At which biaxial strain in the (110) plane does the density of FeCoMo4B4 (P4/m) reach 8.41 g/cm³, within 0.02 g/cm³? Calculations with PBE in VASP 6.6.1 answer this. The available settings are limited to -2, -1, 0, +1 and +2 %.

At 0 % the result is 8.62 g/cm³. The value so far is too high. Since stretching a crystal usually lowers its density, the next run uses +1 %, which gives 8.51 g/cm³.

The last two runs, joined by a straight line, put the target at about +1.9 %. The run at +2 %, nearest available, gives 8.40 g/cm³. That is close enough to the target, so the search stops here.